**Search among crystals of space group Fm-3m that contain tin for a target volume per atom**

A crystal with a volume per atom of 16.6 Å³, to within 0.1 Å³, is to be found among 9 crystals of space group Fm-3m that contain tin. Each candidate is calculated in turn with MACE-MPA-0 in MACE 0.3.16. The following table gives the known mean atomic mass of each candidate.

```
candidate,mean atomic mass (u)
Au3Sn,177.4
Pd3Sn,109.5
NaLaSn2O6,49.5
Sr2ZrSnO6,48.1
La2CoSnO6,55.1
HfRuSn2O6,61.3
Sr2TiSnO6,43.8
CaTi2SnO6,35.1
Sr2HfSnO6,56.8
```

Earlier results for crystals of space group Fm-3m that contain tin show that those with a higher mean atomic mass mostly have a larger volume per atom. This was used to guide the choice of candidates.

La2CoSnO6 is calculated first. A volume per atom of 13.0 Å³ is obtained. Since the value is too low, a candidate with a higher mean atomic mass is chosen. Pd3Sn (109.5 u) gives 16.6 Å³. The target 16.6 Å³ is thereby met, so this crystal was taken as the one looked for.